Locating the share of Zn replaced by Cd at which Zn4TeSe2S (P-42m) attains a target band gap

This study identifies, by calculation, the share of Zn replaced by Cd required for the band gap of Zn4TeSe2S (P-42m) to equal 0.852 eV within 0.030 eV. All runs use PBE+D3 as implemented in GPAW 26.7.0. The geometries used here were obtained from earlier relaxations with r2SCAN. The search is restricted to the discrete settings 0, 25, 50, 75 and 100 %.

The first calculation, at 100 %, gives 0.500 eV. The starting setting lay at the end of the available range and produced a value that was too low. Only settings on one side are thus admissible, and 50 %, tested next, gives 0.634 eV.

The last step moved in the right direction but not far enough, so the next run is at 0 %, further along. It gives 1.091 eV. A straight line through the last two runs reaches the target at approximately 26 %. The nearest available setting, 25 %, gives 0.856 eV. The target is reproduced within the tolerance, and the search terminates at this point.